For Rb2CdPbCl6 (P4/mmm), the goal is a volume per atom of 28.18 Å³ within 0.20 Å³, and PBEsol calculations in VASP 6.6.1 are used to find the pressure that achieves it. Only the settings 0, 1.5, 3 and 4.5 GPa were available for the calculations, and any answer must be drawn from them.

A first calculation at 0 GPa gives 31.70 Å³. The value so far was too high. Because pressure lowers the volume per atom, the next run used 1.5 GPa, which gave 30.21 Å³. A straight line through the last two runs reaches the target at about 3.5 GPa. The nearest available setting is 3 GPa, which gives 29.05 Å³. A linear estimate from the last two runs points to about 4.1 GPa, so we run at 4.5 GPa, the closest available setting, and obtain 28.10 Å³. With 28.10 Å³ at 4.5 GPa, the target of 28.18 Å³ is met, and the search ends after four runs.